Selecting a crystal by maximum zone-centre phonon frequency without LO shift from crystals of space group P-4m2 that contain sulfur

Candidates come from a set of 9 crystals of space group P-4m2 that contain sulfur, and PET-MAD-S 1.6 calculations in UPET give the maximum zone-centre phonon frequency without LO shift of each in turn until one reaches 548.02 cm⁻¹, within 6.00 cm⁻¹. From earlier calculations, the bulk modulus of every candidate is already known:

```
candidate  bulk modulus (GPa)
Cd6Te5S                    41
Hg6Te5S                    41
MgHgS2                     57
Hg2SeS                     50
BeHgS2                     75
Hg4Te3S                    42
Zn6Te5S                    50
Cd2SeS                     54
Mg4Te3S                    39
```

The search draws on earlier results for crystals of space group P-4m2 that contain sulfur, which show that a higher bulk modulus mostly comes with a higher maximum zone-centre phonon frequency without LO shift.

First, we calculate Hg2SeS and obtain 217.42 cm⁻¹.

To bring the result up toward the target, we choose a higher bulk modulus: BeHgS2 with 75 GPa, giving 544.81 cm⁻¹.

That identifies the crystal in question, which ends the search after two runs.